**Finding the biaxial strain in the (010) plane that gives PdPt3SiGe3 (Pm) a chosen volume per atom**

We want to know at which biaxial strain in the (010) plane the volume per atom of PdPt3SiGe3 (Pm) reaches 15.65 Å³, within 0.02 Å³. We answer this with PBEsol calculations in GPAW. Runs are available at -1.6, -0.8, 0, +0.8 and +1.6 % and at no other settings.

A first calculation at 0 % returns 15.80 Å³. The value obtained so far is too high. Since stretching a crystal usually gives it more volume, the next run uses -0.8 %, which gives 15.71 Å³.

Drawing a straight line through the last two points puts the target near -1.33 %. We run the closest available setting, -1.6 %, and obtain 15.61 Å³. The search ends without a match. The target of 15.65 Å³ falls between the results of -1.6 % and -0.8 %, which are adjacent among the available settings, yet neither comes within the tolerance. Of the two, -1.6 % is closer, at 15.61 Å³, and linear interpolation puts the target near -1.28 %.

Below is a summary of all runs described in this section, in the order in which they were carried out.

| strain (%) | volume per atom (Å³) |
|---|---|
| 0 | 15.80 |
| -0.8 | 15.71 |
| -1.6 | 15.61 |